12 films with (110) faces. Looking for a surface energy of 1.218 J/m² (within 0.090 J/m²). One calculation per candidate, PET-OMat-S+D3(BJ) in UPET.

Each candidate already has a calculated mean nearest-neighbour distance. The values are below.

```
candidate      crystal structure    film  mean nearest-neighbour distance (Å)
In2Ge2O7(110)               C2/m  16.0 Å                               1.8369
Sc4InN5(110)              I4/mmm   9.1 Å                               2.1976
InAs(110)            zinc blende   4.3 Å                               2.6166
ZnO(110)             zinc blende   4.9 Å                               1.9151
Rb2ICl(110)               P4/mmm   5.8 Å                               3.4058
MgSiN2(110)                I-42d   6.5 Å                               1.7816
Sc2Si2O7(110)               C2/m  10.1 Å                               1.7159
CuCl(110)            zinc blende  11.2 Å                               2.2456
HfSiO4(110)             I4_1/amd   9.4 Å                               1.7215
HgSe(110)            zinc blende  15.5 Å                               2.6417
Si2N2O(110)               Cmc2_1   9.4 Å                               1.6570
CaB6(110)                  Pm-3m  14.7 Å                               1.8445
```

Earlier results on films with (110) faces: as the mean nearest-neighbour distance rises, the surface energy mostly falls. A larger mean nearest-neighbour distance usually means a lower surface energy. This guides which candidate to try. First candidate: CaB6(110). Surface energy: 3.188 J/m². Over target, so larger mean nearest-neighbour distance next. Candidate InAs(110), mean nearest-neighbour distance 2.6166 Å. Result: 0.568 J/m². Linear estimate: mean nearest-neighbour distance near 2.4250 Å. Nearest remaining candidate is CuCl(110), at 2.2456 Å. Got 0.104 J/m². CuCl(110) moved away from the target, against the rule of thumb. So mean nearest-neighbour distance is not all that counts. Search continues. Under target, so smaller mean nearest-neighbour distance next. Candidate ZnO(110), mean nearest-neighbour distance 1.9151 Å. Result: 1.251 J/m². That matches the target of 1.218 J/m². This is the crystal we looked for.